At which biaxial strain in the (001) plane does the density of HfTi2CrN4 (Pmmm) reach 8.09 g/cm³, within 0.02 g/cm³? We answer this with PBEsol calculations in Quantum ESPRESSO 7.5. We can only run the calculation at -2, -1, 0, +1 and +2 %. No other settings are available.

The first run, at 0 %, gives 8.20 g/cm³. The last run gives a value that is too high. The next setting follows from the fact that stretching a crystal usually lowers its density. It is +2 %, and it gives 7.98 g/cm³.

A straight line through the last two runs reaches the target at about +1.0 %. The nearest available setting is +1 %. It gives 8.09 g/cm³. That is within the tolerance, so the search stops here.

The runs are summed up in the table that follows. They appear in the order in which they were made.

```
strain (%)	density (g/cm³)
0	8.20
2	7.98
1	8.09
```